## A search over crystals of space group P4/mmm for a target linear thermal expansion coefficient at 300 K

Here is the question. Which of these 11 crystals of space group P4/mmm has a linear thermal expansion coefficient at 300 K of 5.3 ×10⁻⁶/K, within 0.5 ×10⁻⁶/K? We calculate the linear thermal expansion coefficient at 300 K one candidate at a time, with PET-OMAD-S in UPET.

Earlier calculations already give the shear modulus for each candidate. The table shows them.

```
candidate,shear modulus (GPa)
ScAlIr2,101.62
BaSrTe2,17.88
SrCaF4,38.43
CaMgS2,44.18
HfTiN2,158.67
ZrInN2,90.72
CaPbF4,29.31
TiVC2,171.12
ZnNiAu2,49.99
K2HCl,9.99
SrCa2SbN,47.84
```

For crystals of space group P4/mmm, a higher shear modulus mostly goes with a smaller linear thermal expansion coefficient at 300 K. That is what earlier results show. So it guides which candidate we pick. We calculate ScAlIr2 first and get 7.7 ×10⁻⁶/K. Too high. We move to HfTiN2, whose shear modulus is higher at 158.67 GPa. That gives 5.5 ×10⁻⁶/K. That is close enough to the target. This crystal is the one, and it took two runs to find.